This memo tracks a search on ZrHfO4 (Pc). The biaxial strain in the (001) plane is varied until the band gap is 4.611 eV within 0.009 eV. All runs use r2SCAN in VASP. Runs are possible at -2.4, -1.6, -0.8 and 0 % only.

Run 1 at -0.8 % gives 4.503 eV. The value is below target. To find the direction, we run at -2.4 %. Result: 4.614 eV. The target was 4.611 eV. This result is within the tolerance, so the search stops.